At which pressure does the band gap of Sr2ZrTiO6 (P4/mmm) reach 1.86 eV? A deviation of 0.01 eV is allowed. The runs use PBEsol in VASP. The settings at which a calculation may be performed are restricted to 0, 2, 4 and 6 GPa.

The first result is 1.81 eV. It comes from the run at 0 GPa.

The first value was too low. It came from a setting at the end of the range. Every other setting lies on the same side. We try 2 GPa and get 1.84 eV.

A linear estimate from the last two runs points to about 3.3 GPa. The run at 4 GPa is the nearest possible. Its value is 1.87 eV.

The value is close enough to the target. No further runs are needed.

The table shows each run in turn. The first row is the first run made.

| pressure (GPa) | band gap (eV) |
|---|---|
| 0 | 1.81 |
| 2 | 1.84 |
| 4 | 1.87 |